Runs with PET-OMat-S in UPET were made to find the pressure at which CdAs2O6 (P-31m) had a lattice parameter c of 4.944 Å, within 0.007 Å. Runs were possible only at the following settings: 0, 1.5, 3 and 6 GPa.

At 0 GPa, the first run gave 4.978 Å. At this point the result was too high. It is known that pressure usually shortens the lattice parameters. The search therefore moved to 3 GPa, which gave 4.903 Å.

Following a straight line through the last two points, the target was expected at about 1.4 GPa. The next run, at 1.5 GPa, gave 4.940 Å. With the result within the tolerance around the target of 4.944 Å, the search was complete after three runs.